The aim is to find the pressure at which the mean nearest-neighbour distance of PdTe2 (CdI2 type) reaches 2.691 Å, within 0.002 Å. Calculations with PBE in GPAW are used to answer this. Runs can be performed at 0, 1.5, 3 and 6 GPa, and at no settings in between.

A first calculation at 0 GPa returns 2.729 Å. At this point the result is too high. It is known that pressure usually brings the atoms closer together. This points the search toward 3 GPa, where the value is 2.709 Å. According to a straight line through the previous two runs, the target lies at about 5.7 GPa. At 6 GPa, the setting closest to this, the calculation gives 2.691 Å. That value is close enough to the target of 2.691 Å, and no further runs are needed.

All runs are collected in the following table in the order in which they were carried out.

```
pressure (GPa)  mean nearest-neighbour distance (Å)
0                                             2.729
3                                             2.709
6                                             2.691
```